Among 9 rhenium-doped crystals, one with a substitution energy of 3.6 eV to within 0.1 eV is sought. Each candidate in turn is calculated with r2SCAN in VASP 6.6.1.

The table below lists the distance to the site's neighbours of each candidate, taken from calculations made earlier.

| candidate | crystal structure | defect | mean distance to neighbours (Å) |
|---|---|---|---|
| W2MoSi6 | C222 | Re-doped, cell of 36 atoms | 2.62 |
| Nb3Mo13 | Pm-3m | Re-doped, cell of 32 atoms | 2.74 |
| NbCu3Se4 | P-43m | Re-doped, cell of 32 atoms | 2.40 |
| WMoSi3Ge | P4mm | Re-doped, cell of 24 atoms | 2.63 |
| InAs | zinc blende | Re-doped, cell of 32 atoms | 2.41 |
| AlRu | CsCl type | Re-doped, cell of 32 atoms | 2.57 |
| InP | zinc blende | Re-doped, cell of 32 atoms | 2.31 |
| Rb3Cr2Cl9 | P6_3/mmc | Re-doped, cell of 28 atoms | 2.40 |
| W | bcc | Re-doped, cell of 32 atoms | 2.74 |

For rhenium-doped crystals, previous results indicate that the substitution energy is mostly lower where the distance to the site's neighbours is larger. The search uses this to select candidates.

The first candidate is Re-doped W, whose substitution energy comes out as 0.2 eV. Since the value is too low, Re-doped NbCu3Se4 is chosen next for its smaller distance to the site's neighbours of 2.40 Å. It yields 3.6 eV. The value of 3.6 eV for Re-doped NbCu3Se4 meets the target, and the search ends after two runs.